### Which of the crystals of space group P-3m1 reaches a chosen volume per atom

Among 11 crystals of space group P-3m1, we seek a volume per atom of 19.496 Å³, allowing a deviation of 0.500 Å³. Calculations with PBE in the unnamed plane-wave code proceed one candidate at a time. Before any calculation, we have the mean atomic mass of every candidate, as follows.

```
candidate,mean atomic mass (u)
NbV2O6,32.3
HfSnO4,60.2
La2Al3BiO9,47.4
AlNi3,50.8
Ba3ZrSn2O9,59.0
Fe3Co4Ni2Ge3,61.5
V2Tl4O7,79.3
Ti3Al2W3C4,66.4
TiTaAlC,67.0
Zr2HfSe6,92.8
Rb2ReF6,52.3
```

For crystals of space group P-3m1, previous results indicate that mean atomic mass and volume per atom mostly rise together, so that a higher mean atomic mass points to a larger volume per atom. This serves as a guide in the search.

We take AlNi3 first and obtain a volume per atom of 11.640 Å³. Since the result falls short of the target, the next candidate has a higher mean atomic mass. We take TiTaAlC (67.0 u) and find 14.247 Å³. The value lies below the target. We therefore choose V2Tl4O7, with a higher mean atomic mass of 79.3 u, and obtain 19.461 Å³. This is the crystal the search looks for, and the search ends after three runs.